### Tuning the density of SnC (P6_3mc) through the biaxial strain in the (0001) plane

Calculations with PET-OMat-S in UPET are used to find the biaxial strain in the (0001) plane at which the density of SnC (P6_3mc) comes to 6.2 g/cm³, within 0.1 g/cm³. The available runs cover 0, +1.2, +2.4 and +3.6 % and nothing in between.

We start at 0 % and obtain 6.6 g/cm³.

The value so far is too high. Since stretching a crystal usually lowers its density, the next setting to try is +2.4 %, which gives 6.4 g/cm³.

That step went the right way but not far enough, so the next run goes further, to +3.6 %. It gives 6.2 g/cm³.

With the target reached within the tolerance, no further runs are needed. In total the search took three runs.